**Determination of the biaxial strain in the (001) plane that sets the band gap of In2SeS (Pmn2_1)**

The task is to find the biaxial strain in the (001) plane at which the band gap of In2SeS (Pmn2_1) reaches 1.869 eV, within 0.020 eV. This is determined by calculations with HSE06@PBE in GPAW. All calculations used geometries relaxed beforehand with r2SCAN. Calculations are available only at the following settings: -1.6, -0.8, 0, +0.8 and +1.6 %.

A first calculation at -0.8 % yields 1.766 eV.

This is below the target. Since one run does not show which direction to take, a second run is made at -1.6 %. It gives 1.663 eV.

The linear estimate is 0.00 %. The next run is therefore at 0 %, and it gives 1.861 eV.

The deviation from the target is within the tolerance, which ends the search.